This search looks among 13 films that contain strontium for one with an ionisation energy of 5.52 eV, within 0.10 eV. Candidates are calculated one by one with LDA in SIESTA 5.4.2.

Earlier calculations give the band gap of each candidate. The table lists these values.

| candidate | crystal structure | film | band gap (eV) |
|---|---|---|---|
| SrZnTe2(110) | – | 9 Å, Zn at the surface | 0.20 |
| SrPbTe2(110) | – | 9 Å, Pb at the surface | 0.80 |
| SrZrO2(11-20) | R3m | 5.5 Å | 0.20 |
| SrCdF4(11-20) | R-3m | 7.9 Å | 4.08 |
| SrW2O6(010) | C2/m | 8.8 Å | 1.47 |
| SrCu2S2(100) | I4/mmm | 11.2 Å | 0.42 |
| Sr2Ca3Cl10(001) | – | 10 Å, Sr at the surface | 4.98 |
| BaSrTe2(110) | – | 9 Å, Ba at the surface | 1.89 |
| SrCd2Sb2(10-11) | – | 7 Å, Sr at the surface | 0.63 |
| SrWO4(001) | I4_1/a | 8.9 Å | 4.22 |
| SrSe(110) | rock salt | 19.7 Å | 1.82 |
| SrF2(001) | Pnma | 7.4 Å | 6.98 |
| SrTe(110) | – | 9 Å, Sr at the surface | 1.98 |

We choose candidates using a trend in earlier results for films that contain strontium. In these, the ionisation energy is mostly higher when the band gap is larger.

First, SrWO4(001) is calculated. The result is 7.26 eV.

Since the value is too high, we move to a smaller band gap. The candidate is SrSe(110) (1.82 eV), which gives 3.91 eV.

Too low. A crystal with a larger band gap is next. SrCdF4(11-20) has 4.08 eV and gives 6.77 eV.

This is too high, so the next candidate has a smaller band gap: SrTe(110), with 1.98 eV. It gives 4.23 eV.

The screening stops here with no hit. By the guiding rule and the data so far, the band gap of the wanted crystal should lie between 1.98 eV and 4.08 eV. Among the untried candidates, none has a band gap in this window. The closest value came from SrCdF4(11-20): 6.77 eV.